## SiC (zinc blende): finding the thickness of a hydrogen-capped film with (110) faces that gives the wanted minimum direct gap

The task: find the thickness of a hydrogen-capped film with (110) faces at which SiC (zinc blende) has a minimum direct gap of 1.59 eV, within 0.04 eV. We use PBEsol in SIESTA for each run. Only a fixed set of settings can be run: 6.2, 9.2, 12.3 and 15.4 Å.

The first run, at 12.3 Å, gives 1.70 eV. The result is too high. To see which way to go, we need a second run. At 6.2 Å we get 2.37 eV. The last change went the wrong way. So we switch sides and run at 15.4 Å. The result is 1.57 eV. This is close enough to the target of 1.59 eV, and we stop after three runs.